Among 16 crystals of three elements, we look for a minimum direct gap of 2.80 eV, within 0.10 eV, by computing one candidate at a time with PBE+D3 in ABINIT 10.8.3. We relax all crystal structures with PBE before these calculations. The table below lists the mean atomic mass, which we know in advance for all candidates.

```
candidate          mean atomic mass (u)
SiGeO4 (P-3m1)                    27.45
CdHgS2 (Pmn2_1)                   94.28
Al2GaN3 (P3m1)                    27.62
BaHCl (P4/nmm)                    57.93
AlGa3O6 (Cm)                      33.21
CsAu3O2 (P-3m1)                  125.97
ZnSiN2 (P3m1)                     30.37
GaAgO2 (P6_3/mmc)                 52.40
ZnCdTe2 (P3m1)                   108.25
ZnAl2O4 (spinel)                  26.19
Ga3InP4 (P3m1)                    55.99
MgSiN2 (P3m1)                     20.10
ZnCd2Se3 (I-4m2)                  87.85
CsP4F13 (I-4)                     27.99
MgCdTe2 (P3m1)                    97.98
NaHO (Cmcm)                       13.33
```

The choice of candidates follows a trend seen in earlier results for crystals of three elements. In these, a higher mean atomic mass usually comes with a smaller minimum direct gap.

1. CsAu3O2 comes first, with a calculated minimum direct gap of 1.95 eV.
2. Since the result is too low, the next candidate has a lower mean atomic mass. ZnCdTe2 (108.25 u) gives 0.62 eV.
3. The rule of thumb fails for ZnCdTe2, whose result lies further from the target. The mean atomic mass alone thus does not determine the result, and we continue. To bring the value up, we move to GaAgO2, which has a lower mean atomic mass (52.40 u). Its result is 1.64 eV.
4. The value falls short of the target. We therefore choose MgSiN2, whose mean atomic mass is lower at 20.10 u, and obtain 1.47 eV.
5. Against expectation, the result for MgSiN2 is further from the target, so the mean atomic mass gives only partial guidance. We keep searching. To bring the value up, we move to NaHO, which has a lower mean atomic mass (13.33 u). Its result is 2.86 eV.

The value matches the target of 2.80 eV within the tolerance, so this crystal ends the search after five runs.